Calculations with PBEsol in GPAW are used to determine the share of Se replaced by S at which the lattice parameter b of CdSe (wurtzite) equals 7.12 Å, within a tolerance of 0.02 Å. The setup permits calculations at 0, 25, 50, 75 and 100 %, and no other values can be chosen.

A first calculation is made at 50 %. The result is 7.28 Å. Too high so far. To find out which way the value moves, we try 25 % and obtain 7.36 Å. The last two runs suggest, by a linear estimate, a setting of about 100 %. The closest one available is 100 %, and it yields 7.13 Å. This agrees with the target of 7.12 Å within the tolerance, which concludes the search after three runs.